Finding the share of Al replaced by Ga at which AlBPN (P-6m2) reaches a target mean nearest-neighbour distance

For AlBPN (P-6m2), a mean nearest-neighbour distance of 1.833 Å is wanted, within 0.002 Å. The share of Al replaced by Ga that gives it is found from PBEsol+D3(BJ) calculations in GPAW. Available settings: 0, 33.3, 66.7 and 100 %. No other settings can be run.

At 100 %, a first value of 1.859 Å is obtained.

Too high a value was returned by the first run. That run had been made at an extreme setting. For this reason the remaining candidates all lie on one side, and 33.3 % is taken next. The result is 1.827 Å.

The target is bracketed by 33.3 % and 100 %. A setting in between, 66.7 %, is taken. It gives 1.832 Å.

The result is close enough to 1.833 Å, and the search is complete.

Interpolated between runs, the exact value 1.833 Å would lie at about 67.9 %.